This section searches 12 chlorine-doped crystals for one whose change in volume per atom is -0.91 %, within 0.07 %. Each candidate is calculated in turn with rev-vdW-DF2 in Quantum ESPRESSO.

The following table lists the distance to the site's neighbours of each candidate, taken from earlier calculations.

```
candidate    crystal structure                      defect  mean distance to neighbours (Å)
WMoTe3S                   P3m1  Cl-doped, cell of 24 atoms                            2.571
WMoTeS3                   P3m1  Cl-doped, cell of 24 atoms                            2.538
TiTe2                CdI2 type  Cl-doped, cell of 27 atoms                            2.557
GeSb2Te2Se2                R3m  Cl-doped, cell of 28 atoms                            3.090
TaWTe2Se2                 P3m1  Cl-doped, cell of 24 atoms                            2.524
Mo2SeS3                  P-6m2  Cl-doped, cell of 36 atoms                            2.479
SnBiSbSe4                  R3m  Cl-doped, cell of 28 atoms                            3.113
Ge2Sb2Te5                P-3m1  Cl-doped, cell of 36 atoms                            3.035
WMoTe3Se                 P-3m1  Cl-doped, cell of 36 atoms                            2.489
WMo3Te6S2                P-6m2  Cl-doped, cell of 36 atoms                            2.589
Mo4Se7S                     Pm  Cl-doped, cell of 24 atoms                            2.527
WMoTe2SeS                 P3m1  Cl-doped, cell of 24 atoms                            2.505
```

Among chlorine-doped crystals, a larger distance to the site's neighbours has mostly gone with a larger change in volume per atom in earlier results, and the search uses this as a guide.

The search starts with Cl-doped WMoTe2SeS, which gives a change in volume per atom of -1.22 %. The result lies below the target. The next candidate therefore has a larger distance to the site's neighbours: Cl-doped WMo3Te6S2, at 2.589 Å, which gives 0.19 %. The last two results, joined by a straight line, point to a distance to the site's neighbours of about 2.523 Å. Running Cl-doped TaWTe2Se2 (2.524 Å), the nearest remaining, gives -1.91 %. A straight line through the last two results puts the target at a distance to the site's neighbours of about 2.555 Å. Of the candidates left, Cl-doped TiTe2 comes nearest (2.557 Å), and it gives -0.51 %. This is too high, so a crystal with a smaller distance to the site's neighbours is next: Cl-doped Mo4Se7S, whose distance to the site's neighbours is 2.527 Å. It gives -0.89 %. This matches the target of -0.91 %, so the search stops with this crystal.